The task is to find, among 8 crystals of space group Pca2_1, a crystal whose band gap is 0.56 eV. A deviation of 0.10 eV is allowed. The calculations use PBE in SIESTA 5.4.2, one crystal after another. Before these calculations, the structures had been relaxed with PBEsol. For every candidate we already know the mean atomic mass. The table gives it.

| candidate | mean atomic mass (u) |
|---|---|
| NiBiP | 99.5 |
| HfO2 | 70.2 |
| IrSbTe | 147.2 |
| ZrS2 | 51.8 |
| ZrSe2 | 83.1 |
| LiGaS2 | 35.2 |
| HfS2 | 80.9 |
| ZrO2 | 41.1 |

Earlier results for crystals of space group Pca2_1 show that those with a higher mean atomic mass mostly have a smaller band gap. We use this to choose the next candidate. We start with LiGaS2. The result is 2.30 eV. We are too high. A crystal with a higher mean atomic mass should help. HfO2 has 70.2 u and gives 4.36 eV. For HfO2 the value moved the wrong way. The rule of thumb fails here. The mean atomic mass alone does not decide the result. We continue. We are too high. A crystal with a higher mean atomic mass should help. NiBiP has 99.5 u and gives 0.00 eV. A linear estimate from the last two results gives a mean atomic mass of about 95.7 u. Among the crystals left, ZrSe2 is nearest, at 83.1 u. There we get 0.55 eV. This is the crystal sought. We found it after four runs.